For Ga4As3P (Pm), we searched for the pressure at which the lattice parameter b equals 3.942 Å to within 0.002 Å, using PBEsol+D3 as implemented in GPAW. The setting can take only the values 0, 0.5, 1, 1.5 and 2 GPa, and no other values were available for the calculations.

The first run, at 1.5 GPa, gives 3.926 Å. At this point the value is too low. It is known that pressure usually shortens the lattice parameters. Following this, we chose 1 GPa, which gives 3.934 Å. A straight line through the last two runs reaches the target at about 0.50 GPa. The nearest available setting is 0.5 GPa, which gives 3.942 Å. This value is close enough to the target of 3.942 Å, and no further runs are needed.